The question addressed is at which biaxial strain in the (001) plane the density of RbI (CsCl type) reaches 4.14 g/cm³, within 0.01 g/cm³. This is answered by PBEsol calculations in GPAW. Runs are possible at -2, -1, 0, +1 and +2 % and at no other settings.

A first run was made at −2 %, giving 4.42 g/cm³. With the value so far being too high, the search is moved towards 0 %, because stretching a crystal usually lowers its density. This run gives 4.28 g/cm³. According to a straight line through the last two points, the target lies at about +2.0 %. A run at the nearest setting, +2 %, yielded 4.14 g/cm³. As the target is reached within the tolerance, the search is stopped. Three runs were made in all.